# Screening point defects in crystals that contain cadmium for a chosen change in volume per atom

Our task is to find, among 10 point defects in crystals that contain cadmium, a crystal with a change in volume per atom of 1.4 %, within 0.1 %. Each candidate is calculated in turn with PET-MAD-S 1.6, using UPET. Before starting, we list the distance to the site's neighbours of each candidate, which is known from earlier calculations.

| candidate | crystal structure | defect | mean distance to neighbours (Å) |
|---|---|---|---|
| MgCdHgS3 | P3m1 | In-doped, cell of 24 atoms | 2.4926 |
| Cd2Hg2SeS3 | R3m | Al-doped, cell of 32 atoms | 2.3529 |
| Cd2SeS | R-3m | 25% Cl | 2.8546 |
| CdSnP2 | I-42d | Ge-doped, cell of 40 atoms | 2.3583 |
| Nb2Cd3P4 | P-43m | Al-doped, cell of 36 atoms | 2.3972 |
| CdHgS2 | R3m | Al-doped, cell of 28 atoms | 2.3002 |
| MgCd6Te6Se | Cm | 16.7% In | 2.7993 |
| MgZn3CdO5 | R3m | Ga-doped, cell of 40 atoms | 1.8646 |
| MgZn4CdO6 | P3m1 | In-doped, cell of 36 atoms | 2.0795 |
| CdPb3S4 | R-3m | In-doped, cell of 32 atoms | 2.7294 |

For point defects in crystals that contain cadmium, earlier results suggest that the distance to the site's neighbours and the change in volume per atom tend to rise together: a larger distance to the site's neighbours mostly comes with a larger change in volume per atom. This helps us choose among the candidates. Beginning with In-doped MgCdHgS3, we find a change in volume per atom of -0.2 %. As the last result is too low, we pick MgCd6Te6Se with 16.7% In, whose distance to the site's neighbours of 2.7993 Å is larger, and find 1.4 %. The result lies close enough to the target of 1.4 %, and this crystal is therefore the one sought.